Solution: choosing one of the crystals that contain indium by its formation energy

The task is to pick from 10 crystals that contain indium one whose formation energy is -1.0212 eV/atom, to within 0.0400 eV/atom. I run PET-OMAD-S calculations in UPET 0.3.1 for one candidate after another.

The table lists the mean atomic mass, which I already have for all candidates.

\begin{tabular}{lrr}
\hline
candidate & structure & mean atomic mass (u) \\
\hline
AlIn7Sb3As2P3 & Pm & 89.9 \\
Y3AlIn2N6 & P4mm & 50.6 \\
AlIn4SbP4 & I-4 & 73.2 \\
In2BP3 & I-4m2 & 55.6 \\
InAu3 & Pmmn & 176.4 \\
In4As3P & Amm2 & 89.4 \\
GaIn3Sb2AsP & Pmm2 & 95.4 \\
Al6GaInN8 & Pm & 28.7 \\
AlIn6Sb7 & I-4m2 & 112.0 \\
In2Au3Sb & C2/m & 157.1 \\
\hline
\end{tabular}

In earlier results for crystals that contain indium, the formation energy is mostly higher when the mean atomic mass is higher. This tells me which candidate to try. I begin with In2Au3Sb and get a formation energy of -0.0392 eV/atom. To bring the value down I need a lower mean atomic mass, so I calculate Y3AlIn2N6 (50.6 u) and find -0.9984 eV/atom. This crystal is the answer, and I need no further candidates.